**Tuning the lattice parameter a of Rb2TaNbO6 (Pmm2) through the pressure**

Which pressure gives Rb2TaNbO6 (Pmm2) a lattice parameter a of 3.9978 Å? A result within 0.0030 Å counts as a hit. Runs are made with r2SCAN in VASP. The calculations can be done only at 0, 5, 10 and 20 GPa.

A first run at 0 GPa gives 4.0056 Å. The result so far is too high. We know that pressure usually shortens the lattice parameters. So the next run uses 10 GPa. It gives 3.9726 Å.

The target lies between the results at 0 GPa and 10 GPa. So the next run is at 5 GPa, between the two. It gives 3.9920 Å. No setting meets the tolerance. The neighbouring settings 0 GPa and 5 GPa bracket the target of 3.9978 Å. The closest result comes from 5 GPa and is 3.9920 Å. A straight line between the two results gives about 2.9 GPa for the target.